# Biaxial strain in its plane required for a given electron affinity in WMoSe4 (single layer)

The search determines the biaxial strain in its plane at which the electron affinity of WMoSe4 (single layer) reaches 3.80 eV to within 0.02 eV, using PBEsol calculations in VASP. The runs are restricted to 0, +1, +2 and +3 %.

The first run, at 0 %, gives 3.70 eV. The next run uses +2 % and gives 3.95 eV. It lies on the only remaining side, because the first run, at an extreme setting, was too low. A linear estimate places the target at about +0.8 %. The run at the nearest setting, +1 %, yields 3.81 eV. The result matches the target of 3.80 eV within the tolerance, so the search ends after three runs.